Using LDA in GPAW, we look for the biaxial strain in the (0001) plane at which the mean nearest-neighbour distance of HfSiC2 (P6_3mc) equals 1.957 Å to within 0.001 Å. Keep in mind that calculations are available only at 0, +0.5, +1 and +1.5 %, so the answer has to be one of these settings.

At 0 %, the first calculation yields 1.953 Å.

So far the result is too low. Recall that stretching a crystal usually moves its atoms apart. Following that, we try +0.5 % next and obtain 1.956 Å. That is within the tolerance, which ends the search after two runs.